The question addressed is which biaxial strain in the (001) plane brings the volume per atom of TiBr4 (C2/c) to 28.62 Å³, within 0.10 Å³. Answers are obtained from r2SCAN+D3(BJ) calculations carried out in VASP. Calculations are available only at the following settings: -2.4, -1.2, 0, +1.2 and +2.4 %.

The search begins at 0 %, where the result is 29.25 Å³.

The result up to this point is too high. Given that stretching a crystal usually gives it more volume, the setting -1.2 % is examined next. It gives 28.68 Å³. This value satisfies the tolerance, and the search therefore ends.